At what share of Se replaced by S does the lattice parameter a of GeSe (single layer) reach 3.911 Å, within 0.009 Å? Calculations with SevenNet-l3i5 in SevenNet answer this. For this search, the available settings are 0, 25, 50, 75 and 100 %. Values in between cannot be calculated.

The search begins at 25 %, with a result of 3.948 Å. Too high, then. With one run, the direction is not yet clear. We try 50 % next and get 3.912 Å. This is within the tolerance. The search ends.